Selection of a crystal with a given volume per atom from crystals of space group Pmmm that contain platinum

The question is which of 10 crystals of space group Pmmm that contain platinum has a volume per atom of 13.916 Å³, within 0.200 Å³. The volume per atom is calculated for one candidate at a time with r2SCAN in VASP 6.6.1.

The mean atomic mass is already known for each candidate and is listed below.

\begin{tabular}{lr}
\hline
candidate & mean atomic mass (u) \\
\hline
Ta3AgPtW3 & 174.7 \\
TiNbAl2Co2Pt2 & 87.8 \\
Fe3Ni7PdPt & 73.3 \\
Fe2CoNi3Pt2 & 92.1 \\
Hf4AlGaPt2 & 150.1 \\
AlNiAgPt & 97.2 \\
Ti4Al7Pt & 48.0 \\
CoPdPtRu & 115.4 \\
NbAlCoPt & 93.5 \\
Al6Cu5Pt & 56.2 \\
\hline
\end{tabular}

Earlier results for crystals of space group Pmmm that contain platinum show that those with a higher mean atomic mass mostly have a larger volume per atom. This was used to guide the choice of candidates.

1. First, Hf4AlGaPt2 is tried, giving 17.962 Å³.
2. Since the value is too high, a lower mean atomic mass is looked for. Fe3Ni7PdPt (73.3 u) is chosen and gives 11.768 Å³.
3. Fitting a straight line to the last two results gives a mean atomic mass of about 99.9 u. So AlNiAgPt is next, at 97.2 u. Its result is 13.979 Å³.

With this, the sought crystal is found, and no further candidates were calculated.